To find the biaxial strain in the (11-20) plane for which the density of Na2ZrWS4 (P-6m2) equals 5.046 g/cm³ within 0.005 g/cm³, we run a series of PET-OMAD-S calculations in UPET. Runs can be carried out at 0, +0.5, +1 and +1.5 % but not in between or beyond these settings.

We start at +0.5 %, which gives 5.115 g/cm³. So far the value is too high. Since stretching a crystal usually lowers its density, the next run moves to the side that this points to, with +1 %, and gives 5.079 g/cm³.

A linear estimate from the last two results puts the target near +1.46 %. We therefore run at +1.5 %, the closest available setting, and obtain 5.044 g/cm³. Since this lies within the tolerance, no further runs are needed.